**Biaxial strain in the (100) plane as a route to a target density in TaReSi (Ima2)**

The aim is to find the biaxial strain in the (100) plane at which TaReSi (Ima2) has a density of 14.712 g/cm³, within 0.009 g/cm³. Each run is a PET-MAD-S 1.6 calculation in UPET. The search is limited to the settings 0, +0.5, +1 and +1.5 %, since runs are possible there and nowhere else.

At 0 %, the first value is 14.780 g/cm³. So far the result is too high. It is known that stretching a crystal usually lowers its density. This points to +0.5 % as the next setting, which gives 14.718 g/cm³. That meets the target within the tolerance, so the search finishes with two runs.